Using HSE06 in the unnamed code, I search for the biaxial strain in the (010) plane that gives Ni3Mo (Pmmn) an in-plane stress of −5.72 GPa, with a tolerance of 1.00 GPa. Runs are possible at -2.4, -1.2, +1.2 and +2.4 %, and at no settings outside this list.

My first run is at +2.4 % and gives 10.25 GPa. The value so far is too high. Since more stretching needs more tensile stress, I moved to −1.2 %, which gave −5.95 GPa. This result is close enough to the target of −5.72 GPa, and I end the search after two runs. By interpolation between runs, the setting for exactly −5.72 GPa is about −1.15 %.